Question: at which biaxial strain in the (001) plane does the minimum direct gap of Li8S3O (Pm-3m) reach 2.92 eV, within 0.01 eV? I answer it with PBE calculations in VASP. My calculations are restricted to 0, +0.75, +1.5 and +2.25 %, so the answer has to come from those runs.

Starting point: +0.75 %, giving 3.00 eV.

That is too high, and one run does not tell me which way to move, so I try 0 % next. It gives 3.03 eV.

The linear estimate from the last two runs is about +2.75 %. Nearest setting available: +2.25 %. Result: 2.93 eV.

That is inside the tolerance, and I need no further runs.